The goal is the thickness of a film with (100) faces at which GaAlP2 (P-4m2) has a band gap of 1.04 eV, to within 0.01 eV. Each run uses PBE in VASP 6.6.1. The available settings are 5.8, 9.7, 13.6 and 17.5 Å. No others can be computed.

A first calculation at 17.5 Å gives 1.13 eV. The result is too high, and the first run sat at the edge of the range. So only one direction is left. Running 13.6 Å gives 1.04 eV. This is within the tolerance. The search ends.